Which biaxial strain in the (001) plane yields a minimum direct gap of 1.267 eV (within 0.010 eV) for Ga2InP3 (Imm2)? We answer with PBEsol calculations in ABINIT 10.8.3. Runs are possible at -2, -1, 0, +1 and +2 %, and at no other setting.

At 0 %, the first calculation yields 1.207 eV. Since the value is too low and the direction unknown, we add a run at +1 %. It returns 1.168 eV. The linear estimate from the last two runs points to about -1.5 %. We run at -2 %, the closest available setting, and obtain 1.270 eV. With this run the target 1.267 eV is met within the tolerance. The search is complete after three runs.